Problem: at which strain along [1-100] under uniaxial stress does the minimum direct gap of Al2GaInO6 (R3) reach 2.922 eV, within 0.010 eV? We answer this with calculations using PBE in SIESTA. Runs are possible only at the settings 0, +1.5, +3 and +4.5 %.

Step 1: run at +4.5 %. The value is 2.813 eV. A first result below the target at the outermost setting leaves only one direction open. The search therefore turns to +3 % and finds 2.925 eV. This lies within the tolerance, so we are done. For exactly 2.922 eV, interpolation between the runs suggests about +3.04 %.